The task is to find one of 8 crystals of space group R3m that contain phosphorus whose minimum direct gap is 0.749 eV, within 0.050 eV. The minimum direct gap is obtained from calculations with PBE+D3(BJ) in GPAW, made for a single candidate at a time. The crystal structures used here had been relaxed beforehand with PBE.

The candidates are listed below together with their mean atomic mass, which is known already.

```
candidate  mean atomic mass (u)
GaAlP2                       40
K4BeAsP                      39
AlInP2                       51
GaInAsP                      73
Al2AsP                       40
Ga2AsP                       61
Mg2PBr                       40
GaInP2                       62
```

Earlier results for crystals of space group R3m that contain phosphorus show that those with a higher mean atomic mass mostly have a smaller minimum direct gap. This guides the choice among the candidates. The search starts with GaAlP2, and the result is 1.788 eV. This is too high, so a crystal with a higher mean atomic mass comes next: Ga2AsP, whose mean atomic mass is 61 u. It gives 0.763 eV. This meets the target 0.749 eV within the tolerance, and the search among the crystals concludes after two runs.